Search among crystals of four elements for a given effective hole mass

This memo covers a search through 9 crystals of four elements for an effective hole mass of 0.485 mₑ, with a tolerance of 0.030 mₑ. I run MGGAC calculations in VASP 6.6.1 on one candidate at a time. Structural relaxation was done separately, with PBEsol, before the calculations reported here.

For each candidate, the band gap is known from earlier calculations:

```
candidate           band gap (eV)
NbCu3Te3Se (R3m)             1.12
AlInAu2S4 (P222_1)           1.34
GaInAu2S4 (P222_1)           0.50
Mg2ZnPbTe4 (Cm)              1.73
Li3NbTe3Se (R3m)             2.01
BaSrSnO4 (Cmc2_1)            3.98
NbAu3Te3Se (R3m)             1.17
Mg2ZnHgTe4 (Cm)              2.11
NbAg3Te3Se (R3m)             1.21
```

My choice follows a trend from earlier results for crystals of four elements: a larger band gap mostly means a larger effective hole mass.

First run: NbAu3Te3Se, giving 0.325 mₑ. That is too low, so the next candidate should have a larger band gap. I chose AlInAu2S4, whose band gap is 1.34 eV. It gives 1.120 mₑ. Since the result is above the target, I picked a crystal with a smaller band gap: NbAg3Te3Se, at 1.21 eV. It gives 0.460 mₑ. This crystal meets the criterion, so I stopped after three runs.